GeSn2N4 (P2_1/m) and the strain along [001] under uniaxial stress needed for a target band gap

At which strain along [001] under uniaxial stress does the band gap of GeSn2N4 (P2_1/m) reach 1.784 eV, within 0.006 eV? Calculations with HSE06@PBE in GPAW answer this. The structures come from an earlier relaxation with PBEsol. We can compute the crystal only at -2, -1, 0, +1 and +2 %.

Starting at -2 %, we get 1.867 eV. No setting lies past the first one, and that first run gives a value that is too high. The search therefore turns to the remaining side and tries -1 %, which produces 1.846 eV. A linear estimate places the target around +2.0 %. We take the nearest setting, +2 %, and obtain 1.740 eV. A linear estimate from the last two results points to about +0.8 %. We run the closest setting, +1 %, and get 1.782 eV. This one is within the tolerance, and the search finishes.